## Adjusting the biaxial strain in the (001) plane until TiNbAl2Ru4 (P4/mmm) has the required density

The question is which biaxial strain in the (001) plane gives TiNbAl2Ru4 (P4/mmm) a density of 8.626 g/cm³, to within 0.020 g/cm³. I answered it with r2SCAN calculations in GPAW. Runs are only available at -2, -1, 0, +1 and +2 %.

First run at +2 %, result 8.508 g/cm³. The value is too low, and since stretching a crystal usually lowers its density, the next run uses +1 %. It gives 8.613 g/cm³. That is within the tolerance, so the search stops here.